**Finding the pressure that gives HfNiSi (half-Heusler) a target maximum zone-centre phonon frequency without LO shift**

We want the pressure at which HfNiSi (half-Heusler) has a maximum zone-centre phonon frequency without LO shift of 332.33 cm⁻¹, to within 2.00 cm⁻¹. The runs use r2SCAN in VASP 6.6.1. The available settings are 0, 4, 8 and 16 GPa. There are no runs at any other setting.

Starting point: 0 GPa, which gives 308.53 cm⁻¹. We started at one end of the settings and landed too low. So the search continues on the only side left, with 8 GPa, giving 332.65 cm⁻¹. That is close enough to 332.33 cm⁻¹, within the tolerance, so the search ends after two runs. For exactly 332.33 cm⁻¹, interpolation between runs gives about 7.89 GPa.